A target maximum zone-centre phonon frequency without LO shift among crystals that contain copper

We seek a crystal among 8 crystals that contain copper with a maximum zone-centre phonon frequency without LO shift of 1427 cm⁻¹, within 6 cm⁻¹. The maximum zone-centre phonon frequency without LO shift is computed for one candidate at a time. The calculations use PET-OMat-S in UPET.

From earlier calculations we have the following volumes per atom.

```
candidate            volume per atom (Å³)
Co4Ni3Cu (P-4m2)                   10.923
CuSbS2 (P3m1)                      22.494
InCuAgPd (P3m1)                    17.251
Cu3SbTe4 (I-42m)                   28.564
Cu5Ir (R-3m)                       13.375
LiCu2H6 (P321)                      7.090
Al2CoCu2 (R3m)                     13.041
Co2NiCu4Ir (P4/mmm)                11.805
```

Among crystals that contain copper, a larger volume per atom mostly goes with a lower maximum zone-centre phonon frequency without LO shift. Earlier results show this. We use it to pick the next candidate.

1. We start with Al2CoCu2. The result is 362 cm⁻¹.
2. Too low. The next candidate needs a smaller volume per atom. We take Co4Ni3Cu, at 10.923 Å³. The result is 270 cm⁻¹.
3. Co4Ni3Cu did not behave as expected. Its value moved away from the target. The volume per atom alone does not decide the result. We continue. As the result is too low, LiCu2H6 was taken next because of its smaller volume per atom, 7.090 Å³, and it gives 1428 cm⁻¹.

That is the crystal we wanted. The search took three runs.